**Selecting one of the crystals of three elements by its effective electron mass**

I looked for a crystal among 10 crystals of three elements with an effective electron mass of 0.24 mₑ, within 0.03 mₑ, calculating the effective electron mass for one candidate at a time with PBEsol in SIESTA. Prior to these calculations, the crystal structures were relaxed with LDA.

The minimum direct gap of each candidate is known from earlier calculations and is listed below.

```
candidate  structure  minimum direct gap (eV)
ScIn3O6           R3                     2.37
Ga3AlN4         P3m1                     2.57
ZrHf3O8         Pmm2                     4.46
Al3BAs4          R3m                     0.56
Ba3W2O9         R-3c                     3.45
Zn3CdO4         C2/m                     0.59
ZrSi7C8         P3m1                     0.98
AlGa4As5          Cm                     0.98
ScInN2          P3m1                     1.23
Al3BP4           R3m                     1.22
```

Among crystals of three elements, a larger minimum direct gap has mostly gone with a larger effective electron mass in earlier results, and I chose candidates accordingly. The first candidate is ZrHf3O8, whose effective electron mass comes out as 0.93 mₑ. The value is above the target. Moving to a smaller minimum direct gap, I calculated Ga3AlN4, whose minimum direct gap is 2.57 eV, and found 0.22 mₑ. This crystal is therefore the one I was looking for.